This memo tracks a search on CuAg2Sn (P3m1). The pressure is varied until the density is 9.875 g/cm³ within 0.030 g/cm³. All runs use PBEsol in VASP 6.6.1. Results can be obtained only for 0, 2.5, 5 and 7.5 GPa.

At 0 GPa, the first calculation gives 9.443 g/cm³.

It is known that pressure raises the density. The value is too low, so 5 GPa is the next setting. It gives 9.892 g/cm³.

That meets the target of 9.875 g/cm³ within the tolerance. No further runs are needed.